For PtW (P4/mmm) we search for the strain along [110] under uniaxial stress that gives a minimum optical phonon frequency of 91.84 cm⁻¹ within 1.00 cm⁻¹. Each run is a PBE calculation in Quantum ESPRESSO 7.5. Calculations can be done at -4.5, -3, -1.5 and 0 %, and at no other setting.

Our first setting is 0 %. It gives 104.32 cm⁻¹.
With the first run at an end of the range and its value too high, there is just one side left to search. Next in line is -1.5 %, giving 98.93 cm⁻¹.
A linear estimate from the last two runs points to about -3.5 %. We run at the closest available setting, -3 %, and get 91.99 cm⁻¹.
91.99 cm⁻¹ at -3 % meets the target of 91.84 cm⁻¹, so we stop here after three runs.